Which of 9 crystals that contain gallium has a maximum zone-centre phonon frequency without LO shift of 328.70 cm⁻¹, to within 5.00 cm⁻¹? Candidates are calculated one after another with PBE+D3 in CP2K 2026.2. The mean nearest-neighbour distance of each candidate is known from earlier calculations and is listed below.

| candidate | structure | mean nearest-neighbour distance (Å) |
|---|---|---|
| GaIn2Sb3 | Imm2 | 2.743 |
| GaIn3P4 | P-43m | 2.465 |
| LiGaAg2 | Heusler | 2.715 |
| Ga3As2N | I-4m2 | 2.269 |
| AlGaBi2 | P-4m2 | 2.767 |
| GaAlSb2 | P3m1 | 2.680 |
| GaInS2 | R3m | 2.455 |
| LaGa3Ag | I-4m2 | 2.703 |
| Ga2AsP | R3m | 2.403 |

Among crystals that contain gallium, earlier results indicate that a larger mean nearest-neighbour distance mostly goes with a lower maximum zone-centre phonon frequency without LO shift. The choice of candidates follows this trend.

1. The search begins with GaIn2Sb3, for which the calculated maximum zone-centre phonon frequency without LO shift is 224.30 cm⁻¹.
2. Too low. The search turns to GaIn3P4, whose mean nearest-neighbour distance of 2.465 Å is smaller, and finds 328.20 cm⁻¹.

This is close enough to the target of 328.70 cm⁻¹, and the search concludes with this crystal after two runs.